Here, 10 crystals that contain gallium are candidates, and the task is to find one whose minimum direct gap is 2.31 eV, within 0.07 eV. Minimum direct gap is calculated for each in turn with vdW-DF-cx in SIESTA 5.4.2. Structures used here come from an earlier relaxation with PBE. Each candidate's mean atomic mass is known beforehand and shown in the table below.

\begin{tabular}{lrr}
\hline
candidate & structure & mean atomic mass (u) \\
\hline
GaInP2 & R3m & 61.62 \\
Ga3InN4 & Pc & 47.50 \\
YGaIn2O6 & R3 & 48.43 \\
Ga3AlN4 & Pc & 36.52 \\
GaIn3O6 & R3 & 51.02 \\
GaIn2BiO6 & R3 & 60.43 \\
AlGaO3 & C2/m & 28.94 \\
NbGaPb2O6 & P4/mmm & 67.30 \\
AlGa2N3 & Cc & 34.74 \\
GaIn2BP4 & Pm & 54.26 \\
\hline
\end{tabular}

The choice is guided by earlier results for crystals that contain gallium: those with a higher mean atomic mass mostly have a smaller minimum direct gap.

GaIn3O6 is the first candidate. Its minimum direct gap is 1.21 eV.

Ga3AlN4 follows, as its mean atomic mass of 36.52 u is lower and the last result was too low. The result is 2.28 eV.

With the target of 2.31 eV met within the tolerance, this crystal is the one that was looked for.